Choice of a crystal with a prescribed mean nearest-neighbour distance from crystals of space group Ama2 that contain oxygen

The question here is which of 9 crystals of space group Ama2 that contain oxygen has a mean nearest-neighbour distance of 2.08 Å, within 0.02 Å. I calculated the mean nearest-neighbour distance for one candidate at a time with r2SCAN in VASP 6.6.1. For all candidates the mean atomic mass is known beforehand, as shown here.

| candidate | mean atomic mass (u) |
|---|---|
| La2YNbO7 | 52 |
| SiO2 | 20 |
| BaMgTe2O7 | 48 |
| BaMgS2O7 | 31 |
| BaMgSe2O7 | 39 |
| GaCd2AgO4 | 58 |
| CaCO3 | 20 |
| Ag2GePbO4 | 70 |
| In2PbO4 | 72 |

Earlier results show a tendency among crystals of space group Ama2 that contain oxygen: a higher mean atomic mass mostly goes with a larger mean nearest-neighbour distance. This served as a guide for the choice. A first calculation for SiO2 gave 1.61 Å. As the result was below the target, the next candidate needed a higher mean atomic mass. GaCd2AgO4, with 58 u, gave 1.99 Å. From the last two results, a linear estimate pointed to a mean atomic mass of about 67 u. Among the remaining candidates, Ag2GePbO4 was closest, with 70 u, and its result was 1.97 Å. With Ag2GePbO4, the value moved away from the target instead of toward it, so the mean atomic mass cannot be the only factor. To bring the value up, I chose In2PbO4, whose mean atomic mass is higher at 72 u. Its result was 2.08 Å. This crystal is the one that was sought, and the search ended after four runs.